The biaxial strain in the (0001) plane at which the in-plane stress of InHg (R-3m) reaches 0.64 GPa, within 0.10 GPa, was determined from PBEsol calculations performed with the unnamed code. The search is limited to the values -2.4, -1.2, +1.2 and +2.4 %, at which calculations can be performed.

The first calculation, performed at −2.4 %, yielded −1.64 GPa. The value obtained so far was too low. Since more stretching needs more tensile stress, the search moved to −1.2 %, which gave −0.80 GPa. A straight line through the last two runs reaches the target at about +0.9 %. The nearest available setting, +1.2 %, gave 0.67 GPa. Agreement within the tolerance was thereby reached after three runs, and the search was ended.